For AlAs (wurtzite), the share of Al replaced by Zn is varied until the maximum gap near the Fermi level equals 1.2 eV within 0.1 eV. Each run is an RPBE calculation in SIESTA 5.4.2. The crystal structures were relaxed beforehand with a different method, LDA. The set of permitted settings is 0, 5.56, 12.5 and 25 %. Runs outside this set are not possible.

Run 1 at 5.56 %: 1.8 eV. The value is too high, and the direction of change is not yet known. A second run at 0 % gives 1.9 eV. Wrong direction. Next: 12.5 %, on the opposite side. Result: 1.7 eV. The result moved toward the target but did not reach it, so the search continues to 25 %, which gives 1.2 eV. This satisfies the tolerance, so no further runs are needed. Total: four runs.